Here we have 12 crystals of space group P6_3/mmc, and we look for one with a band gap of 1.391 eV, within 0.060 eV. The band gap is calculated for one candidate at a time with GLLB-SC in GPAW 26.7.0. Before these calculations, the crystal structures had been relaxed with a different method, PBE+D3(BJ).

For every candidate, the mean atomic mass is known in advance:

```
candidate	mean atomic mass (u)
GaS	50.9
W3MoSe8	106.6
MoSe2	84.6
InS	73.4
WMo3S8	60.7
InTe	121.2
WO2	71.9
MoS2	53.4
InSe	96.9
AlB2N3	15.1
WSe2	113.9
WS2	82.7
```

Earlier results tell us something useful about crystals of space group P6_3/mmc: when the mean atomic mass is higher, the band gap is mostly smaller. This guides which candidate we pick.

The first candidate is AlB2N3, which gives 5.266 eV. The value is above the target. We move to a higher mean atomic mass and pick WSe2, with 113.9 u, which gives 1.349 eV. So this is the crystal we were looking for, and the search stops here after two runs.